# Finding the biaxial strain in the (11-20) plane that gives CdTe (wurtzite) a chosen volume per atom

At which biaxial strain in the (11-20) plane does the volume per atom of CdTe (wurtzite) reach 36.24 Å³, within 0.06 Å³? We answer this with r2SCANh+SOC calculations in the unnamed plane-wave code. We can run the calculation only at 0, +1, +2 and +3 %.

The search opens with a run at 0 %. It yields 35.08 Å³. So far the value is too low. Given that stretching a crystal usually gives it more volume, the search turns to +2 %, where the calculation yields 35.82 Å³. A linear estimate from the last two runs places the target near +3.1 %. We run at +3 %, the closest available setting, and obtain 36.22 Å³. This lies within the tolerance, and the search ends after three runs.